Tuning the band gap of TaNO (C2/m) by share of Ta replaced by Nb

Target: a band gap of 2.206 eV for TaNO (C2/m), within 0.030 eV. Setting varied: share of Ta replaced by Nb. Method: PBE in GPAW. The data set covers 0, 25, 75 and 100 % and no other settings.

Run 1 is at 100 %. The result is 1.601 eV. The first result, from an end setting, was too low. Settings on one side are all that is left. We try 75 % next. The result is 1.730 eV. Moving further in the same direction, we run at 0 %. This gives 2.219 eV. The result is within the tolerance, so no further run is needed.